Here is a search problem. Which of these 12 crystals of two elements has a density of 15.68 g/cm³ to within 0.50 g/cm³? We answer it with UPET 0.3.1 at the PET-OMAD-S level, one candidate after another.

We already know the mean atomic mass of every candidate, as listed below.

| candidate | mean atomic mass (u) |
|---|---|
| LiAl2 (fluorite) | 20.3 |
| SrIr2 (cubic Laves) | 157.4 |
| CaGe2 (CdI2 type) | 61.8 |
| Ta3Pt (Pm-3n) | 184.5 |
| Sc3In (Cu3Au type) | 62.4 |
| AlIr (CsCl type) | 109.6 |
| NbO2 (P4_2/mnm) | 41.6 |
| LuSe (wurtzite) | 127.0 |
| TiTa2 (Cmcm) | 136.6 |
| Ru3O (P-31c) | 79.8 |
| Si5Ge (P3m1) | 35.5 |
| Au3Sn (Fm-3m) | 177.4 |

Among crystals of two elements, a higher mean atomic mass has mostly gone with a higher density in earlier results, which tells us where to look.

1. We start with SrIr2, which gives 14.07 g/cm³.
2. This is too low, so a crystal with a higher mean atomic mass is chosen next: Au3Sn, with a mean atomic mass of 177.4 u. It gives 15.82 g/cm³.

The result is close enough, so the search can stop here with this crystal.